Searching crystals of three elements for a wanted band gap

I am searching 11 crystals of three elements for a band gap of 2.70 eV, within 0.09 eV, calculating one candidate at a time with vdW-DF-cx in SIESTA 5.4.2.

Listing the formation energy of each candidate, taken from calculations done before:

```
candidate,structure,formation energy (eV/atom)
AlB2N3,Cm,-1.149
Cd4Te3Se,P-43m,-0.303
Bi2SeO2,I4/mmm,-1.082
Ca3SeO2,I4/mmm,-2.612
Li2InAg,F-43m,-0.275
Sc5InN6,C2/m,-1.988
Ti2NbN3,Cmmm,-1.926
YCBr,C2/m,-1.327
VMoI6,P-31m,-0.739
Co6NiPt,P4/mmm,-0.004
PbZrO3,Pnma,-2.720
```

From what I have seen before for crystals of three elements, the band gap tends to fall as the formation energy rises. I pick candidates on that basis.

I started with Ca3SeO2 and got 2.29 eV.

That falls short, so I went to a lower formation energy with PbZrO3 (-2.720 eV/atom): 2.68 eV.

This is within tolerance, so the search ends here after two runs.